Among 15 crystals that contain phosphorus, a crystal with a band gap of 3.558 eV, within 0.070 eV, is sought. Candidates are calculated one after another with PBE+D3, using CP2K 2026.2. The candidates are listed below together with their mean atomic mass, which is known in advance.

| candidate | structure | mean atomic mass (u) |
|---|---|---|
| Ag2P2Te5S | C2 | 94.77 |
| Al2GaP3 | P3m1 | 36.10 |
| InBPN | P3m1 | 42.65 |
| Ga6InSb5P2 | R3m | 85.99 |
| In2SbP | R3m | 95.59 |
| Al2InAs2P | Cm | 58.27 |
| Ga2In2SbAs2P | C2 | 83.96 |
| AlB2AsP2 | P3m1 | 30.91 |
| Cu3BiP | P-6m2 | 86.12 |
| GaAlP2 | P-4m2 | 39.66 |
| AlGa6As4P3 | R3m | 59.85 |
| Al5In2As5P2 | R3m | 57.22 |
| Ga3As2P | I-4m2 | 65.00 |
| Ga2AsP | P-4m2 | 61.34 |
| SbPF10 | P-1 | 28.56 |

Among crystals that contain phosphorus, earlier results indicate that a higher mean atomic mass mostly goes with a smaller band gap. The search uses this as a guide. The first crystal taken up is Al2InAs2P, and its band gap is found to be 1.269 eV. The result lies below the target. Moving to a lower mean atomic mass, the next candidate is SbPF10 (28.56 u), which gives 3.550 eV. This crystal is therefore the one sought, and the search ends here.